**Screening of crystals of space group Pmm2 for a target net spin moment per atom**

Among 8 crystals of space group Pmm2, one with a net spin moment per atom of 0.128 μB (tolerance 0.030 μB) is sought. Each candidate is calculated in turn at the PBEsol level in GPAW 26.7.0. Values of density of states near the Fermi level for each candidate, from earlier calculations, are listed below.

```
candidate    DOS within 0.2 eV of the Fermi level (states/eV per atom)
FeNi6Pt                                                            1.3
CsTiSeO                                                            0.5
RbTiSeO                                                            0.5
V2AuBiO6                                                           0.4
KTiSeO                                                             0.5
NiAg2GeO4                                                          0.3
Fe2CoPt2Ir3                                                        1.1
CoNiRu2                                                            1.2
```

In earlier results for crystals of space group Pmm2, density of states near the Fermi level and net spin moment per atom mostly increase together. Candidates are chosen accordingly.

The search starts with RbTiSeO, which gives 0.250 μB. The result exceeds the target. The next candidate has a lower density of states near the Fermi level: NiAg2GeO4 (0.3 states/eV per atom), which gives 0.082 μB. The linear estimate is a density of states near the Fermi level of about 0.4 states/eV per atom. Among the candidates not yet calculated, V2AuBiO6 is closest with 0.4 states/eV per atom. It gives 0.140 μB. This crystal is the one sought, and the search ends.